**Selection of a crystal by c-axis Drude plasma energy from crystals of three elements**

We sought, among 10 crystals of three elements, a crystal with a c-axis Drude plasma energy of 6.92 eV to within 0.10 eV. Candidates were calculated one after another with SG4 using VASP 6.6.1. Earlier calculations provide the Fermi velocity for all candidates, as summarised below.

| candidate | structure | mean Fermi velocity (×10⁵ m/s) |
|---|---|---|
| TaAl2Cu | P4/mmm | 6.564 |
| NbCo2Rh | P4/mmm | 3.127 |
| TaRuGe | P-6m2 | 5.874 |
| ScHfN2 | R-3m | 8.822 |
| TaCo2Cu | P4/mmm | 4.167 |
| NbRhIr2 | P4/mmm | 6.089 |
| ScTiN2 | R-3m | 5.993 |
| NbRuGe | P-6m2 | 5.699 |
| TaCuIr2 | P4/mmm | 5.557 |
| V2GeC | R3m | 3.180 |

Earlier results for crystals of three elements show that those with a higher Fermi velocity mostly have a higher c-axis Drude plasma energy. This trend was used to guide the choice among the candidates. We began with NbCo2Rh, for which the c-axis Drude plasma energy is 4.95 eV. With the value below the target, the search moved to TaCuIr2, a crystal with a higher Fermi velocity (5.557 ×10⁵ m/s), which gives 3.26 eV. The outcome for TaCuIr2 does not follow the rule of thumb, suggesting that the Fermi velocity accounts for only part of the variation. As the result falls short of the target, we turned to a crystal with a higher Fermi velocity, namely TaAl2Cu (6.564 ×10⁵ m/s), which yields 5.33 eV. Since the result is too low, ScHfN2, whose Fermi velocity is higher at 8.822 ×10⁵ m/s, was calculated next, giving 6.91 eV. The result lies within the tolerance, and this crystal is therefore the one sought.